**Screening crystals that contain indium for a target Debye temperature**

The question is which of 8 crystals that contain indium reaches a Debye temperature of 491.03 K, with a tolerance of 20.00 K. Candidates are calculated individually with PET-OMat-S in UPET.

Earlier calculations give the mean nearest-neighbour distance for every candidate, as shown in the following table.

```
candidate	mean nearest-neighbour distance (Å)
Sc3Al3Ga3In2BN12 (P3)	1.910
Ga4In2AsN5 (Cm)	2.049
In3SbAs2 (Imm2)	2.710
Sc3Al2InN6 (C2)	2.137
YSc2In3N6 (C2)	2.296
AlGa4InN6 (Cm)	1.959
AlGa3InSb4As (Cm)	2.637
ZnIn3Pt2 (R3m)	2.717
```

The candidates are crystals that contain indium. For such crystals that contain indium, earlier results link a larger mean nearest-neighbour distance with a lower Debye temperature in most cases. The choice relies on this link.

In3SbAs2 is calculated first and gives 212.66 K. To bring the value up, YSc2In3N6 is calculated next, with a smaller mean nearest-neighbour distance of 2.296 Å. It yields 537.57 K. To bring the value down, AlGa3InSb4As is calculated next, with a larger mean nearest-neighbour distance of 2.637 Å. It yields 242.59 K. Result of the search: no match. To meet the target of 491.03 K, the wanted crystal should have a mean nearest-neighbour distance between 2.296 Å and 2.637 Å, judging from the computed values and the rule used to choose candidates. No untried candidate lies in this range. The best result was 537.57 K, for YSc2In3N6.